The question was which strain along [001] under uniaxial stress brings the volume per atom of Na2MnCl4 (Pbam) to 23.19 Å³, give or take 0.03 Å³. I answered it with SevenNet-l3i5 runs in SevenNet. Keep in mind that the settings are limited to -3, -1.5, 0, +1.5 and +3 %.

The first run, at +1.5 %, gave 23.32 Å³.

So far the value is too high. Since stretching a crystal usually gives it more volume, the next setting should be 0 %. It gives 23.20 Å³.

This lies within the tolerance of the target. The search took two runs.